This search looks for the share of S replaced by Te that gives Cd4SeS3 (Cm) a volume per atom of 26.392 Å³, within 0.400 Å³. Each run is a calculation with HSE06 in VASP. Runs were possible at a fixed set of values, namely 0, 33.3, 66.7 and 100 %.

The first run, at 66.7 %, gives 31.103 Å³.

So far the value is too high. To learn which way to move, we also run at 0 %. That gives 26.400 Å³. That is within the tolerance, so the search ends here.